Target: a lattice parameter b of 4.18 Å ± 0.01 Å for ZnCd3S4 (Cm). The setting varied is share of Zn replaced by Hg, and each run is a PET-OMat-S calculation in UPET 0.3.1. The available settings are limited to 0, 33.3, 66.7 and 100 %.

Starting at 0 %, the value obtained is 4.10 Å. An undershoot at the very first run, which used the outermost setting, leaves a single direction open. Moving one step in that direction, to 33.3 %, gives 4.15 Å.

Drawing a straight line through the last two results puts the target near 53 %. At 66.7 %, the nearest setting available, the value is 4.18 Å. The value is accepted, being within the tolerance, and the search ends.

Below is a complete list of the runs described in this section, in chronological order.

| share replaced (%) | b (Å) |
|---|---|
| 0 | 4.10 |
| 33.3 | 4.15 |
| 66.7 | 4.18 |